Finding the biaxial strain in the (0001) plane that gives NbN (NiAs type) a chosen mean nearest-neighbour distance

Problem: find the biaxial strain in the (0001) plane for which the calculated mean nearest-neighbour distance of NbN (NiAs type) lies within 0.0007 Å of 2.2355 Å. Method: SevenNet-0, in SevenNet 0.13.0. Only the following settings are available for runs: -1, 0, +1 and +2 %.

A first calculation at 0 % yields 2.2248 Å.

Our current result is too low. We know that stretching a crystal usually moves its atoms apart, and this tells us to move to +1 %. There the value is 2.2297 Å.

A straight line through the last two runs reaches the target at about +2.2 %. The nearest available setting is +2 %, which gives 2.2350 Å.

The value falls within the tolerance, so no further runs are needed. In all, the search took three runs.